Aim of this experiment: find the pressure that brings the volume per atom of Sr2RuSnO6 (P4/mmm) to 12.91 Å³ (tolerance 0.03 Å³). Method: PET-OMat-S, as implemented in UPET 0.3.1. Keep in mind that calculations are possible at 0, 2, 4 and 8 GPa and at no other settings.

Run 1 is made at 0 GPa. Result: 13.24 Å³. Known from physics: pressure lowers the volume per atom. With the current value too high, the search moves to 4 GPa and obtains 12.91 Å³. That is close enough to the target, and no further run is needed.